**Searching crystals that contain oxygen for the desired c-axis lattice thermal conductivity at 300 K**

Which of 9 crystals that contain oxygen has a c-axis lattice thermal conductivity at 300 K of 4.60 W/(m K), within 1.00 W/(m K)? The candidates were calculated one at a time with r2SCAN in the unnamed code to answer this.

For every candidate, the table below gives the mean atomic mass, which was known beforehand.

```
candidate          mean atomic mass (u)
ScPO4 (I4_1/amd)                     23
LiIO3 (P6_3)                         36
NaAlO2 (P4_12_12)                    20
NaNbO3 (R3c)                         33
LuPO4 (I4_1/amd)                     45
Al2O3 (R-3c)                         20
KNbO3 (R3m)                          36
CO2 (P4_12_12)                       15
SiO2 (I-42d)                         20
```

Earlier results for crystals that contain oxygen show that those with a higher mean atomic mass mostly have a lower c-axis lattice thermal conductivity at 300 K, and this guided the choice of candidates. Starting with NaAlO2, the calculation yields 6.44 W/(m K). The value is too high, which points to a crystal with a higher mean atomic mass, and ScPO4, whose mean atomic mass is 23 u, yields 22.22 W/(m K). That ScPO4 moves the result away from the target shows that the mean atomic mass is not the only factor at work, and the search carries on. Since the result lies above the target, the next candidate has a higher mean atomic mass. It is NaNbO3, at 33 u, and it gives 3.98 W/(m K). That matches 4.60 W/(m K) within the tolerance, so this crystal is the one being looked for.